## Finding the pressure that gives Ag (P6_3/mmc) a chosen Fermi velocity

For Ag (P6_3/mmc), the Fermi velocity should reach 13.63 ×10⁵ m/s, within 0.01 ×10⁵ m/s. The task is to find the pressure at which this happens. Each run is a PBE+rVV10L calculation in VASP 6.6.1. Results can be computed for 0, 2.5, 5 and 7.5 GPa, but not for any other setting.

The search begins at 5 GPa. Here the result is 13.57 ×10⁵ m/s. This value is too low. One run does not show which way to go. So a second run is made at 7.5 GPa. It gives 13.62 ×10⁵ m/s. This result is within the tolerance of the target. The search ends here.